# Finding a specified mean nearest-neighbour distance among crystals that contain gold

Which of 11 crystals that contain gold has a mean nearest-neighbour distance of 2.73 Å, within 0.01 Å? We answer this by calculating one candidate at a time with PET-OMAD-S in UPET 0.3.1. The table below lists the mean atomic mass of each candidate, which is already known.

| candidate | structure | mean atomic mass (u) |
|---|---|---|
| Cu2Au | cubic Laves | 108.02 |
| In7Cu2Ag2Au | P2 | 111.96 |
| Cu2AuCl3 | P3m1 | 71.74 |
| MgAu3 | Cmmm | 153.80 |
| CdAu3 | Fm-3m | 175.83 |
| In7Au4Sb | P-43m | 142.78 |
| LiAuSb | P-43m | 108.56 |
| NaAuCl2 | Amm2 | 72.72 |
| CuAu2Sn3 | Cmc2_1 | 135.60 |
| YAu2Sn | Heusler | 150.39 |
| KAu3Se2 | P-3m1 | 131.32 |

For crystals that contain gold, earlier results indicate that the mean nearest-neighbour distance is mostly larger when the mean atomic mass is higher. The next candidate is chosen with this in mind. The first calculation, for YAu2Sn, gives 3.00 Å. That is too high, so a crystal with a lower mean atomic mass is next: Cu2Au, with a mean atomic mass of 108.02 u. It gives 2.54 Å. Joining the two latest results by a straight line, we expect the target near a mean atomic mass of 125.52 u. We take KAu3Se2, whose mean atomic mass of 131.32 u is nearest, and obtain 2.64 Å. The result is below the target. We therefore choose a candidate with a higher mean atomic mass, namely In7Au4Sb (142.78 u), and obtain 2.83 Å. A straight line through the two latest points gives a mean atomic mass of about 136.75 u. The nearest candidate left is CuAu2Sn3 (135.60 u), which gives 2.71 Å. After five runs, the search comes to an end without finding the crystal. With a target of 2.73 Å, the results and the guiding rule narrow the mean atomic mass to the range from 135.60 u to 142.78 u. None of the candidates not yet computed lies inside it. The result closest to the target was that of CuAu2Sn3, at 2.71 Å.